Which of these 12 crystals that contain iodine has a band gap of 1.489 eV, within 0.080 eV? To find out, we calculate the band gap candidate by candidate, with optB88-vdW in VASP 6.6.1. Before starting, it helps to recall the volume per atom of the candidates, known from earlier calculations:

<table>
<tr><th>candidate</th><th>structure</th><th>volume per atom (Å³)</th></tr>
<tr><td>W4PI</td><td>P4mm</td><td>18.7</td></tr>
<tr><td>LiI</td><td>wurtzite</td><td>32.5</td></tr>
<tr><td>Cu4ICl3</td><td>P-43m</td><td>21.6</td></tr>
<tr><td>TlI</td><td>Cmcm</td><td>39.7</td></tr>
<tr><td>CdI2</td><td>R-3m</td><td>36.7</td></tr>
<tr><td>Sb4PI</td><td>P4mm</td><td>31.0</td></tr>
<tr><td>CdPbI4</td><td>P4/mmm</td><td>39.0</td></tr>
<tr><td>Ta4PI</td><td>P4mm</td><td>20.3</td></tr>
<tr><td>Ca2PI</td><td>R-3m</td><td>29.3</td></tr>
<tr><td>As4PI</td><td>P4mm</td><td>24.9</td></tr>
<tr><td>CuI</td><td>P4/nmm</td><td>26.9</td></tr>
<tr><td>CuI</td><td>zinc blende</td><td>27.9</td></tr>
</table>

Earlier results for crystals that contain iodine show that those with a larger volume per atom mostly have a larger band gap. We use this to guide the choice of candidates.

For W4PI, the first crystal we calculate, the band gap is 0.000 eV. The result is below the target. We therefore choose a candidate with a larger volume per atom, namely CuI (P4/nmm) at 26.9 Å³, and obtain 1.461 eV. With this, the target of 1.489 eV is met, and the search among the crystals ends.